The goal is a mean nearest-neighbour distance of 2.586 Å, within 0.001 Å, for ZrHfSi2 (Pmc2_1). The setting to adjust is the biaxial strain in the (010) plane, and each run uses PBE in Quantum ESPRESSO. Keep in mind that calculations are possible at -0.8, 0, +0.8 and +1.6 % only.

Starting at 0 %, the result is 2.601 Å. So far the result is too high, and it is known that stretching a crystal usually moves its atoms apart. The search therefore continues with -0.8 % and obtains 2.586 Å. With this, the result is within the tolerance and we stop after two runs.